**Finding a wanted shear modulus among crystals of space group Cm**

Among 11 crystals of space group Cm, I searched for one with a shear modulus of 5.3 GPa, within 1.0 GPa. The calculations used MACE-MPA-0 in MACE, one candidate per run.

Here is the mean nearest-neighbour distance of each candidate, taken from earlier calculations.

```
candidate    mean nearest-neighbour distance (Å)
Cs2Na2Sb2O5                                2.192
Al5NiCu4                                   2.448
Si5Ge2Sn2C                                 2.253
Hg3SeS2                                    2.619
Na4Mg4SbP3                                 2.659
Y2GeSnO7                                   1.921
GaSn11                                     3.020
MgCuO2                                     1.970
Ca5MgSe6                                   2.753
MnCd5Te4Se2                                2.711
GeSnO3                                     1.910
```

Earlier results for crystals of space group Cm show that those with a larger mean nearest-neighbour distance mostly have a lower shear modulus. I used that to choose among the candidates.

The first candidate is MnCd5Te4Se2. Its shear modulus comes out as 13.1 GPa. The value is too high. Next came Ca5MgSe6, with a larger mean nearest-neighbour distance of 2.753 Å. That gives 5.8 GPa. That settles it, after two runs in total.